### The mean nearest-neighbour distance of Ba2TiMoO6 (P4/mmm) as a function of strain along [110] under uniaxial stress

At which strain along [110] under uniaxial stress does Ba2TiMoO6 (P4/mmm) reach a mean nearest-neighbour distance of 2.1324 Å, within 0.0010 Å? We answer this with PET-MAD-S 1.6 calculations in UPET 0.3.1. Only the settings -3.6, -2.4, -1.2 and 0 % are available for runs.

First, at 0 %: 2.1601 Å. So far the result is too high. Given that stretching a crystal usually moves its atoms apart, -2.4 % is the natural next step, and it gives 2.1434 Å.

From a straight line through the two latest results, the target should lie near -4.0 %. The closest setting, -3.6 %, gives 2.1325 Å. The target of 2.1324 Å is thus met within the tolerance after three runs.